Target: a volume per atom of 35.558 Å³ for Sn (diamond), within 0.060 Å³. Variable: biaxial strain in the (110) plane. Method: r2SCAN in GPAW 26.7.0. The set of possible settings is fixed. It consists of -0.8, 0, +0.8 and +1.6 %.

The first run is at 0 %. It gives 35.170 Å³. Because stretching a crystal usually gives it more volume and the current value is too low, the next setting to try is +0.8 %. This yields 35.566 Å³.

That meets the tolerance, and the search stops after two runs. The runs, interpolated, place exactly 35.558 Å³ near +0.784 %.